The aim is to find which of 11 crystals that contain cobalt has a formation energy of -0.2157 eV/atom, to within 0.0200 eV/atom. The formation energy is calculated with LAK in VASP, one candidate at a time. The table below gives the known mean atomic mass of each candidate.

```
candidate,mean atomic mass (u)
CoIr2RuSi8 (P2/m),64.09
TiAl2Co (P4/mmm),40.19
Co2IrSn3 (Cmmm),111.04
CoSn (P6/mmm),88.82
CaCo2Ge2 (I4/mmm),60.64
CoPdSi2 (Pmc2_1),55.38
NbCoIrRu (Pmmm),111.28
CoNi3 (Cu3Au type),58.75
NaCoO2 (R-3m),28.48
NbCo2Pt (Heusler),101.46
Ta2Co3Ru3 (Pmmm),105.24
```

In earlier results for crystals that contain cobalt, a higher formation energy was mostly found where the mean atomic mass was higher. This relation, limited to crystals that contain cobalt, is used to select candidates.

For Ta2Co3Ru3, the first candidate, the formation energy comes out at -0.0141 eV/atom. The value is too high. A crystal with a lower mean atomic mass is taken next, CoSn (88.82 u), and gives 0.2783 eV/atom. With CoSn the result moves the wrong way, so the mean atomic mass is only a rough guide. The search continues from here. Since the result exceeds the target, CaCo2Ge2 is chosen next for its lower mean atomic mass of 60.64 u. Its value is -0.2228 eV/atom. The calculation for CaCo2Ge2 gives -0.2228 eV/atom, which lies within the tolerance. The search ends here, after three runs.